For Zr4CN3 (R-3m), the biaxial strain in the (0001) plane giving a mean nearest-neighbour distance of 2.281 Å within 0.002 Å is located with PET-OMat-S calculations in UPET. Runs are restricted to -2.4, -1.2, 0, +1.2 and +2.4 %, and no other settings can be used.

Starting at 0 %, the result is 2.303 Å.

It is known that stretching a crystal usually moves its atoms apart. With the current value too high, -2.4 % was therefore chosen next, and 2.281 Å was obtained. With this, 2.281 Å is matched within the tolerance after two runs, and the search is closed.